At which strain along [001] under uniaxial stress does the mean nearest-neighbour distance of FeCo (Cmmm) equal 2.400 Å, within 0.001 Å? PBEsol calculations in VASP 6.6.1 are used to answer this. Runs are available at -1, -0.5, 0, +0.5 and +1 % and at no intermediate or further settings.

The first run, at 0 %, gives 2.410 Å. Because stretching a crystal usually moves its atoms apart, a value that is too high indicates which side to search. The next setting was -0.5 %, and the result was 2.405 Å.

A linear estimate based on the last two runs gives -1.00 %. This is rounded to the nearest available setting, -1 %, which gives 2.400 Å. The result is within the tolerance, which ends the search. In total, three runs were needed.